We seek the share of Se replaced by S for which the calculated lattice parameter a of Ga2TeSe (single layer) equals 3.961 Å within 0.004 Å. All runs use PBE in GPAW. For this question, the available settings are 0, 33.3, 66.7 and 100 % only.

Starting at 66.7 %, the calculation gives 3.933 Å. This is too low. One run does not show which direction to take, so a second run is made at 33.3 %, giving 3.962 Å. This agrees with the target of 3.961 Å to within the tolerance, which ends the search after two runs.